Selecting among crystals that contain germanium by their density

Using PBEsol in GPAW, we went through 14 crystals that contain germanium one candidate at a time, looking for one with a density of 5.273 g/cm³, within 0.200 g/cm³.

Below, the candidates are listed together with their known mean atomic mass.

```
candidate,mean atomic mass (u)
Cd3Ge (Fm-3m),102.47
NiPtGe2 (Pmn2_1),99.76
BaGeCO (P3m1),59.49
Au2Ge (cubic Laves),155.52
Mn2AlCo4Ge (P4/mmm),55.65
Co3Pd3Si2Ge (P-6),69.43
SiGe2S6 (C2),40.63
PtGe2 (P6/mmm),113.45
NbW2MoSi6Ge2 (Pm),72.53
ZrHfCo4SiGe3 (Amm2),75.14
Ag2GeTe3 (Cmc2_1),111.86
Ge4Te2SeS (C2/m),82.09
GeSnSb2 (R3m),108.72
ZnCu2GeSe4 (I-4),72.62
```

For crystals that contain germanium, earlier results indicate that the density is mostly higher where the mean atomic mass is higher. We rely on this when choosing candidates.

1. The search starts with ZrHfCo4SiGe3, which gives 8.967 g/cm³.
2. To bring the result down, we pick a crystal with a lower mean atomic mass, namely SiGe2S6 (40.63 u), and obtain 3.061 g/cm³.
3. From a linear estimate based on the last two results, the target corresponds to a mean atomic mass near 53.56 u. The closest remaining candidate is Mn2AlCo4Ge (55.65 u), which yields 8.184 g/cm³.

At this point the search ends without a match. Going by the results so far and the rule that guided the search, the crystal we are looking for should have a mean atomic mass between 40.63 u and 55.65 u, yet none of the untried candidates falls in that range. The closest we came was SiGe2S6, with 3.061 g/cm³.